The lattice parameter a of AlNi (CsCl type) is to reach 2.8223 Å, within 0.0020 Å, by choice of the pressure. Runs use LDA in SIESTA 5.4.2. The settings open to calculation are 0, 2.5, 5 and 10 GPa, and no others.

Starting at 0 GPa gives 2.8345 Å. The value so far is too high. Since pressure usually shortens the lattice parameters, the next run uses 5 GPa, which gives 2.8086 Å.

By a straight line through the last two runs, the target lies near 2.4 GPa. At 2.5 GPa, the nearest available setting, the result is 2.8212 Å. That is close enough to the target, so the search stops here.